## Search among crystals that contain strontium for a target formation energy

This report covers a search among 12 crystals that contain strontium for a formation energy of −2.6833 eV/atom within 0.1000 eV/atom. Each candidate is calculated separately with PBE in VASP.

The table below gives the mean atomic mass of every candidate, known in advance.

| candidate | mean atomic mass (u) |
|---|---|
| SrAl2SnO6 (P-3m1) | 36 |
| BaSr2VAs3 (Cmce) | 84 |
| SrCaCu2Se4 (P4/mmm) | 71 |
| SrGa2Pd2 (I4/mmm) | 88 |
| SrCaAl2O6 (P4/mmm) | 28 |
| SrO (rock salt) | 52 |
| SrZn2Co4 (I4/mcm) | 65 |
| NaSrLaWO6 (F-43m) | 53 |
| BaSr3Sc2Nb2O12 (P4mm) | 43 |
| BaSrBi (Imm2) | 145 |
| Sr3GaPO7 (P6_3mc) | 40 |
| SrMnNi2Au2 (Pnma) | 109 |

Guiding rule, from earlier results for crystals that contain strontium: the mean atomic mass and the formation energy mostly rise together, so a higher mean atomic mass points to a higher formation energy.

1. The search begins with BaSrBi, for which the result is −0.7579 eV/atom.
2. The result is too high. SrGa2Pd2, with a lower mean atomic mass (88 u), follows and gives −0.6970 eV/atom.
3. SrGa2Pd2 deviates from the expected trend: its value moved away from the target. Mean atomic mass alone does not determine the outcome. Continuing. Since the result is above target, SrCaAl2O6 is chosen for its lower mean atomic mass of 28 u. It gives −2.6242 eV/atom.

This crystal meets the target, and no further candidates need to be checked.